Share of Cl replaced by F as a means of setting the lattice parameter a of NaCl (rock salt)

Using GPAW 26.7.0 at the PBE+D3(BJ) level, we search for the share of Cl replaced by F at which the lattice parameter a of NaCl (rock salt) equals 5.5701 Å within 0.0500 Å. The set of settings at which runs were possible comprises 0, 25, 50, 75 and 100 % and no others.

An initial calculation at 75 % yields 4.9568 Å. Because the value is too low and one run alone does not reveal which way to proceed, a second calculation at 25 % is carried out. It returns 5.4127 Å. A straight line through the last two runs reaches the target at approximately 8 %. The nearest available setting, 0 %, gives 5.5759 Å. The result agrees with the target of 5.5701 Å within the tolerance, which concludes the search.

A summary of all runs, arranged in the order in which they were made, is provided below.

```
share replaced (%)   a (Å)
75                  4.9568
25                  5.4127
0                   5.5759
```